The aim is to find the biaxial strain in the (0001) plane at which GaAlN2 (P3m1) has a density of 4.78 g/cm³, within 0.01 g/cm³. Method: PBEsol in VASP. The search is limited to -1, -0.5, 0, +0.5 and +1 %, as runs at other settings are not possible.

The first run, at 0 %, gives 4.74 g/cm³. So far the result is too low. Because stretching a crystal usually lowers its density, the search moves to -1 %, which gives 4.81 g/cm³.

By a straight line through the last two points, the target lies at about -0.57 %. -0.5 % is the nearest setting and gives 4.78 g/cm³. This meets the target of 4.78 g/cm³ within the tolerance, and the search ends after three runs.

The runs, in the order in which they were carried out, are as follows.

```json
[
  {"strain (%)": 0, "density (g/cm³)": 4.74},
  {"strain (%)": -1, "density (g/cm³)": 4.81},
  {"strain (%)": -0.5, "density (g/cm³)": 4.78}
]
```